The task is to find the biaxial strain in the (0001) plane at which MoS2 (P6_3/mmc) has a volume per atom of 17.3 Å³, within 0.1 Å³. I use PBE+D3(BJ) in GPAW for the calculations. For this exercise, runs are possible at 0, +1.2, +2.4 and +3.6 % only.

I begin with +3.6 %, which yields 18.3 Å³. The current result is too high. I use the fact that stretching a crystal usually gives it more volume to choose the side, and run +2.4 %. The result is 18.0 Å³.

I fit a straight line to the last two runs and read off about -0.4 %. The run at 0 %, the nearest available setting, gives 17.3 Å³. This meets the target of 17.3 Å³ within the tolerance, and the search stops.